The question addressed here is which biaxial strain in the (10-10) plane brings the maximum zone-centre phonon frequency without LO shift of Al2GaSb2As (P3m1) to 330.13 cm⁻¹, to within 1.00 cm⁻¹, and it is answered by a series of PBE calculations with VASP. Within the present set of calculations, the setting can take only the values 0, +1, +2 and +3 %, and values in between are not accessible.

The search opens with a run at 0 %, which gives 338.01 cm⁻¹. The extreme setting used in the first run produced a value that was too high, which leaves only one side of the range open. The run with +2 % follows and gives 326.44 cm⁻¹. Fitting a straight line to the last two results suggests a setting of about +1.4 %. The run at +1 %, which is closest to this estimate, gives 332.88 cm⁻¹. Between the neighbouring settings +1 % and +2 % the result passes the target of 330.13 cm⁻¹, but neither lies within the tolerance, so no setting is found. The nearest is +1 %, which gives 332.88 cm⁻¹. A linear interpolation between the two results reaches the target at roughly +1.4 %.